## Screening crystals that contain arsenic for a target band gap

Which of 8 crystals that contain arsenic has a band gap of 0.59 eV, to within 0.04 eV? To answer this, candidates are calculated one after another with rSCAN, using VASP 6.6.1. All calculations start from structures that had previously been relaxed with r2SCAN. The mean atomic mass of each candidate is already known and is listed in the following table.

<table>
<tr><th>candidate</th><th>structure</th><th>mean atomic mass (u)</th></tr>
<tr><td>SrMg2As2</td><td>P-3m1</td><td>57.21</td></tr>
<tr><td>B3SbAsP</td><td>Imm2</td><td>43.35</td></tr>
<tr><td>SiGeAs2O</td><td>P2_1</td><td>53.31</td></tr>
<tr><td>AlGa2InAs4</td><td>Cm</td><td>72.62</td></tr>
<tr><td>InBAs2</td><td>R3m</td><td>68.87</td></tr>
<tr><td>In3AsP2</td><td>Pmn2_1</td><td>80.22</td></tr>
<tr><td>Al4As3P</td><td>Cm</td><td>45.46</td></tr>
<tr><td>AlGa2InSbAs3</td><td>Cm</td><td>78.47</td></tr>
</table>

The choice among the candidates draws on earlier results for crystals that contain arsenic, in which those with a higher mean atomic mass mostly have a smaller band gap.

The first candidate is AlGa2InSbAs3, whose band gap comes out as 0.68 eV. Because the result is too high, a candidate with a higher mean atomic mass followed, namely In3AsP2 with 80.22 u. The calculated value is 0.57 eV. This identifies the crystal sought, and no further candidates need to be examined.